Our goal: tune the biaxial strain in the (001) plane until the volume per atom of BaTe (rock salt) comes to 41.7 Å³, to within 0.1 Å³. Each run is a PBEsol calculation done in GPAW. The settings we can run are -2, -1, 0, +1 and +2 %, and those are the only ones available to us.

We begin at +2 %, which gives 43.5 Å³. The result is too high. It helps to recall that stretching a crystal usually gives it more volume. Following that, we try 0 %, which gives 42.0 Å³. Closer, but not there yet. Going further, to −1 %, gives 41.3 Å³. So the search ends without a setting that works. The results for −1 % and 0 % sit on either side of 41.7 Å³, and each is outside the tolerance. Of the two, 0 % comes closest, with 42.0 Å³. Drawing a straight line between them, we would reach the target at roughly −0.4 %.